## Search over share of In replaced by Re for a target distance to the site's neighbours in InAs (zinc blende)

This report covers a search for the share of In replaced by Re that gives InAs (zinc blende) a distance to the site's neighbours of 2.6329 Å within 0.0100 Å, based on PBEsol calculations in the unnamed code. Calculations are restricted to the settings 0, 3.7, 6.25 and 12.5 %.

At 12.5 %, the first calculation yields 2.3777 Å. Setting 3.7 % was chosen next. The first run, at the end of the available range, had given a value below the target, which leaves only settings on one side. The run with 3.7 % gives 2.3871 Å. Not far enough yet. At 0 %, further along, the value is 2.6360 Å. That meets the target of 2.6329 Å within the set tolerance, so no further runs are needed. From the runs, the setting for exactly 2.6329 Å is estimated by interpolation at about 0.05 %.